The task is to pick out, from 15 crystals that contain bismuth, a crystal whose minimum direct gap is 2.1 eV within 0.1 eV. Candidates are run one after another with r2SCAN+D4 in VASP 6.6.1. Before these runs the structures were relaxed with a different method, PBE+D3(BJ). Candidates with their known mean atomic mass:

```
candidate,mean atomic mass (u)
Bi3SbTe5Se (Pm),146.57
BiSbTe3 (C2/m),142.71
AlBiS3 (P3m1),66.43
Bi3SbTe6 (Cm),151.43
BiTeI (P2_1/c),154.49
Bi3Te2Se (P3m1),160.19
Ca4BiI5 (I4/mmm),100.38
Bi2TeSe (P3m1),156.13
Bi4Te5Se (P2/m),155.29
Bi2Se3 (Pnma),130.97
InBi3Se3S3 (R3m),107.49
BiSbTe2Se (P2_1/m),132.98
Bi2S3 (R-3m),102.83
BiSbTe3 (P2_1/m),142.71
BiSbTe2S (R3m),123.60
```

For crystals that contain bismuth, a higher mean atomic mass has mostly gone with a smaller minimum direct gap in earlier results. This guides the choice here.

The first crystal calculated is BiSbTe3 (C2/m), giving 0.3 eV.

Going to a lower mean atomic mass because the value is too low: AlBiS3, mean atomic mass 66.43 u, result 2.1 eV.

This crystal meets the target of 2.1 eV. Search ended after two runs.